We sought the crystal among 10 crystals that contain gallium whose formation energy is -0.6251 eV/atom, within 0.0200 eV/atom. The formation energy was calculated for one candidate at a time with PBEsol+D3 in SIESTA 5.4.2.

The table below lists the volume per atom of each candidate, taken from earlier calculations.

| candidate | structure | volume per atom (Å³) |
|---|---|---|
| AlGa3Bi2P2 | Amm2 | 25.43 |
| Ga5Sb4N | I-4 | 23.81 |
| AlGa3In2N6 | P31m | 12.47 |
| GaIn3Sb2As2 | P-4m2 | 29.86 |
| GaCuSe2 | I-42d | 21.32 |
| Ga6PN5 | Cm | 12.64 |
| Ga2SeS | R3m | 22.52 |
| AlGaIn2Se6 | P-6m2 | 24.41 |
| Ga4Se3S | R3m | 23.48 |
| GaInSbP | I-4m2 | 26.92 |

The search is guided by a trend seen in earlier results for crystals that contain gallium. In these, a larger volume per atom is mostly accompanied by a higher formation energy.

For the first candidate, GaIn3Sb2As2, the formation energy came out as -0.1439 eV/atom.

The value was too high. The next candidate, GaCuSe2, has a smaller volume per atom of 21.32 Å³, and it gave -0.4060 eV/atom.

A linear estimate from the last two results places the target near a volume per atom of 14.18 Å³. The closest remaining candidate is Ga6PN5 (12.64 Å³), which gave -0.6165 eV/atom.

It is therefore the crystal that was looked for. The search required three runs.